Which of these 11 films with (110) faces has an electron affinity of 4.4 eV, within 0.1 eV? Each candidate is calculated in turn, with HSE06@PBE in GPAW. Structures: relaxed first with PBEsol, a separate method. Each candidate has a known band gap from earlier work. The values are these:

\begin{tabular}{lrrr}
\hline
candidate & crystal structure & film & band gap (eV) \\
\hline
ZnSnSbP(110) & – & 9 Å, P at the surface & 0.749 \\
LuNbO4(110) & I4\_1/amd & 5.0 Å & 5.511 \\
Cs2InAgF6(110) & Fm-3m & 6.4 Å & 4.458 \\
GeS2(110) & I-42d & 7.9 Å & 3.027 \\
MgSiN2(110) & I-42d & 9.8 Å & 3.940 \\
Cs3I2Br(110) & P4/mmm & 9.4 Å & 4.488 \\
CsF(110) & rock salt & 12.6 Å & 6.199 \\
MgO(110) & rock salt & 6.0 Å & 3.604 \\
LiZnN(110) & half-Heusler & 10.3 Å & 1.687 \\
BeTe(110) & – & 12 Å, Te at the surface & 2.349 \\
HfSiO4(110) & F-43m & 5.8 Å & 2.697 \\
\hline
\end{tabular}

For films with (110) faces, a larger band gap mostly goes with a smaller electron affinity. We use this to pick the next candidate.

BeTe(110) is calculated first. It gives 3.2 eV. Too low. Next comes a crystal with a smaller band gap, ZnSnSbP(110) (0.749 eV). Result: 4.4 eV. The tolerance is met, so this is the crystal we wanted.